The goal is to find, among 14 crystals of two elements, a crystal with a longitudinal speed of sound of 5.334 km/s. A deviation of 0.200 km/s is accepted. The longitudinal speed of sound of each candidate is computed separately with vdW-DF-C09 in SIESTA 5.4.2. The table below gives the volume per atom of each candidate, taken from earlier calculations.

```
candidate            volume per atom (Å³)
BP (wurtzite)                        11.9
AgAu (P4/mmm)                        17.1
WO3 (P4/nmm)                         14.0
AlP (wurtzite)                       20.9
Ge3C (P3m1)                          17.6
BiSb (R3m)                           33.1
HfZn2 (cubic Laves)                  15.8
LaZn (CsCl type)                     24.9
RuW (WC type)                        14.7
VRu3 (Cu3Au type)                    13.4
SiGe (zinc blende)                   21.9
ZnO (wurtzite)                       11.8
In2Te5 (I4/m)                        33.6
LaAu (CsCl type)                     25.0
```

For crystals of two elements, earlier results link the volume per atom and the longitudinal speed of sound. Where the volume per atom is larger, the longitudinal speed of sound is mostly lower. This guides the selection.

The calculation for VRu3 comes first. It yields 6.798 km/s. This is too high. A crystal with a larger volume per atom is next: Ge3C, with 17.6 Å³. It gives 5.247 km/s. This matches the target of 5.334 km/s within the tolerance. It is the crystal that was sought.